**Finding the biaxial strain in the (0001) plane that gives CaLiGa (P-6m2) the right volume per atom**

The aim here is to find the biaxial strain in the (0001) plane at which the volume per atom of CaLiGa (P-6m2) reaches 22.97 Å³, within 0.03 Å³. Calculations with r2SCAN in VASP provide the answer. Because runs can only be performed at -2.4, -1.6, -0.8 and 0 %, the question comes down to choosing among these settings.

At -2.4 %, the opening run comes out at 22.55 Å³. It is known that stretching a crystal usually gives it more volume. Since the value found so far is too low, the search shifts accordingly to -1.6 %, where the result is 22.73 Å³. A linear estimate from the last two runs points to roughly -0.53 %, so the next run uses the nearest available setting, -0.8 %, and yields 22.95 Å³. That falls inside the tolerance, which brings the search to a close.